We search among 12 crystals of three elements for one whose minimum direct gap equals 1.85 eV to within 0.09 eV. Each candidate is calculated in turn, using PBE+rVV10L in VASP.

The mean atomic mass is already known for every candidate, and the table below lists it.

| candidate | structure | mean atomic mass (u) |
|---|---|---|
| VCoSi | half-Heusler | 46 |
| Sc2InN3 | P-3m1 | 41 |
| MgZnO2 | P-4m2 | 30 |
| Ge2N2O | Cmc2_1 | 38 |
| Ca3BN3 | P4/mmm | 25 |
| Zr3GeO8 | C2/m | 40 |
| AlBN2 | P3m1 | 16 |
| SrTiO3 | Amm2 | 37 |
| GaAlP2 | R3m | 40 |
| NaInSe2 | R-3m | 74 |
| MoTeS | R3m | 85 |
| Zn2IN | P3m1 | 68 |

Since earlier results for crystals of three elements show that a higher mean atomic mass mostly goes with a smaller minimum direct gap, the mean atomic mass of each candidate serves as a guide in choosing which one to try.

Taking VCoSi first, we obtain 1.03 eV. Being below the target, the result points toward a lower mean atomic mass, so we calculate MgZnO2 (30 u) and find 1.85 eV. This crystal is therefore the one the search was looking for.